Here the strain along [001] under uniaxial stress is varied until the calculated uniaxial stress of YNbCoAu (Amm2) lies within 0.060 GPa of 0.271 GPa. All runs use r2SCAN in VASP. The available settings are -1.5, -0.75, +0.75 and +1.5 %, and runs at any other setting are not possible.

Starting at -0.75 %, the workflow obtains -0.294 GPa.

The value obtained so far is too low. Because more stretching needs more tensile stress, the search moves to +1.5 %, which gives 0.574 GPa.

Drawing a straight line through the two most recent results puts the target near +0.71 %, so the next run uses the closest available setting, +0.75 %, and obtains 0.299 GPa.

Since the result falls inside the tolerance, the search is complete after three runs.